Target: an elastic constant C12 of 169 GPa, give or take 6 GPa. Candidates: 14 crystals that contain aluminium. Method: LDA in CP2K, one crystal per run.

From earlier calculations, the formation energy of each candidate is already known:

```
candidate         formation energy (eV/atom)
Al2HgTe4 (P-42m)                     -0.3765
Al3GaH12 (R-3m)                      -0.0833
AlInCdO4 (R3m)                       -2.1126
AlIn2As3 (P3m1)                      -0.2836
ScAlO3 (R3c)                         -3.6287
Al2GeSe (I-42d)                      -0.3661
Sc2AlN3 (I-4m2)                      -1.8483
AlBP2 (R3m)                          -0.2532
GaAl3As4 (P-43m)                     -0.4547
Al2GaSb2P (P3m1)                     -0.2592
Al2InP2N (I-4m2)                     -0.5730
Al3CoCu (P3m1)                       -0.4378
AlInO3 (R3c)                         -2.5554
Al4TeSe2S (R3m)                      -0.6561
```

Earlier results on crystals that contain aluminium link the two properties. Where the formation energy is higher, the elastic constant C12 is mostly lower, and this guides which candidate to try.

We start with AlIn2As3, which gives 42 GPa.

Too low, so we go to a lower formation energy: AlInO3 (-2.5554 eV/atom), which gives 160 GPa.

The value falls short. A lower formation energy should help, so ScAlO3, at -3.6287 eV/atom. It gives 188 GPa.

After three runs, the search ends without a match. The rule behind the search, together with the results, puts the formation energy of the wanted crystal between -3.6287 eV/atom and -2.5554 eV/atom, and no candidate we have not yet tried lies in that interval. The nearest result was for AlInO3, with 160 GPa.